The question is at which biaxial strain in the (0001) plane the effective electron mass of MgWN2 (P6_3/mmc) reaches 0.476 mₑ, within 0.004 mₑ. Calculations with MN12-L in VASP 6.6.1 answer it. The structures used here come from an earlier relaxation with HSE06. Each run must use one of the settings -1, 0, +1 and +2 %.

A first calculation at 0 % yields 0.483 mₑ. This is too high. One run does not show which way to go. A second run at -1 % gives 0.630 mₑ. The last step went the wrong way. The next run is on the other side, at +1 %. It gives 0.464 mₑ. Between 0 % and +1 % there is no further setting. Their results enclose the target of 0.476 mₑ. Each misses the tolerance. The best available result is 0.483 mₑ, from 0 %. Interpolating linearly gives about +0.4 % for the target.